Which of 14 crystals of 5 elements has a band gap of 6.186 eV, within 0.200 eV? To answer this, the band gap is computed for each candidate in turn, with PBE in GPAW. These calculations used structures relaxed in advance with PBEsol. The following table gives the known mean atomic mass of every candidate.

```
candidate,mean atomic mass (u)
Al4Ga4Sb6PN (I-42m),73
HfTiTaNbN4 (P2/m),70
AlGaIn3As2P3 (Pm),68
Al3GaAg4Te4Se4 (C2),88
Sc2AlGaCd2O8 (Pm),39
SrHfTiSnO6 (F-43m),53
CsBe2BO3F2 (R32),28
Mg3Zn6Cd3Se4S8 (Cm),57
BaGaBCl2O3 (P6_3/m),42
HfVNi4Pd2Ge4 (I4mm),81
NaLiTaNbO6 (C2),40
BaZrHfPbO6 (I-4),71
Ga3In3Sb3AsP2 (Pm),88
Mg3ZnCd2Se3S3 (P31m),58
```

Earlier results for crystals of 5 elements show that a higher mean atomic mass mostly goes with a smaller band gap. This tendency guided the choice of candidates.

The first calculation, for Al4Ga4Sb6PN, yields a band gap of 0.000 eV. The value falls short of the target. The next candidate therefore has a lower mean atomic mass: CsBe2BO3F2, at 28 u, which gives 6.198 eV. As the result lies within the tolerance, the search ended with this crystal.